For Si3SnC4 (Amm2), we search for the strain along [100] under uniaxial stress that gives a density of 4.453 g/cm³, within 0.005 g/cm³, using PBEsol as implemented in VASP. We compute this quantity only at -1.6, -0.8, 0, +0.8 and +1.6 %.

Starting at 0 %, we obtain a value of 4.474 g/cm³. The value so far is too high. Since stretching a crystal usually lowers its density, the next run uses +1.6 %, which gives 4.430 g/cm³. A straight line through the last two runs reaches the target at about +0.76 %. The nearest available setting, +0.8 %, gives 4.452 g/cm³. With this value inside the tolerance around the target of 4.453 g/cm³, the search concludes.